We searched 13 crystals of space group I4_1/amd for one with a density of 11.6 g/cm³, within 0.4 g/cm³, calculating the density of each candidate in turn with PBE in the unnamed code. The table below gives the mean atomic mass of every candidate, which was known beforehand.

```
candidate  mean atomic mass (u)
Hg                        200.6
Pb2O                      143.5
Ir2O                      133.5
Zn2Sb                      84.2
AlH2                        9.7
Sc                         45.0
Sn                        118.7
Li2H                        5.0
V                          50.9
Be2Si                      15.4
Ge2Sb                      89.0
Zn                         65.4
Fe                         55.8
```

For crystals of space group I4_1/amd, earlier results had shown that the mean atomic mass and the density mostly rose together, with a higher mean atomic mass giving a higher density. We relied on this when choosing. The first candidate was Li2H, whose density came out at 0.7 g/cm³. The result was below the target, and we moved to a higher mean atomic mass with Pb2O (143.5 u), which gave 10.5 g/cm³. The value fell short of the target, so the search turned to a crystal with a higher mean atomic mass, Hg at 200.6 u. The result was 11.5 g/cm³. This was the crystal in question, found after three runs.